The formation energy across crystals of space group C2/m: locating a target value

Objective: one of 16 crystals of space group C2/m with a formation energy of -1.85 eV/atom, to within 0.09 eV/atom. Method: PBE in VASP, one candidate per run.

The candidates and their known mean atomic mass:

| candidate | mean atomic mass (u) |
|---|---|
| Pb4Te2SeS | 149.38 |
| LuMnAg2O4 | 63.71 |
| Au2PdPt12 | 189.42 |
| Tb2Fe17C | 63.96 |
| Sc2GaN3 | 33.61 |
| Ga2Ni3Sb2 | 79.86 |
| Bi3Sb4I3 | 149.47 |
| TaNbN2 | 75.47 |
| Zn6HgO7 | 50.35 |
| PrCr4Fe6Si2 | 56.93 |
| Ge2SnTe3 | 107.80 |
| HfPt2SnS8 | 78.65 |
| Mg5ZnO6 | 23.57 |
| YSc7N8 | 32.23 |
| TaAl6W | 65.84 |
| Ta2NbWO8 | 63.89 |

For crystals of space group C2/m, a higher formation energy is mostly found together with a higher mean atomic mass, according to earlier results. Candidates are chosen accordingly. Initial candidate: Tb2Fe17C, with -0.03 eV/atom. The next candidate, Mg5ZnO6, has a lower mean atomic mass of 23.57 u, chosen because the last result was too high. Its result is -2.49 eV/atom. Linear estimate: mean atomic mass of about 34.08 u. Among the remaining candidates, Sc2GaN3 (33.61 u) is nearest and yields -1.22 eV/atom. A linear estimate in mean atomic mass gives about 28.63 u. The best match left is YSc7N8 (32.23 u), with -1.87 eV/atom. This is the crystal that was sought, and the search ends.